Calculations with PBEsol in GPAW 26.7.0 are carried out at several settings of pressure in order to determine where the mean nearest-neighbour distance of SiGe2 (Imm2) reaches 2.376 Å, within 0.003 Å. The set of admissible settings is restricted to 0, 2, 4 and 8 GPa.

At 0 GPa, the starting point, the calculation returns 2.413 Å. With the value too high, the relation that pressure usually brings the atoms closer together determines the side on which to continue. The run at 4 GPa returns 2.376 Å. This value agrees with the target of 2.376 Å within the tolerance, so no further run is required.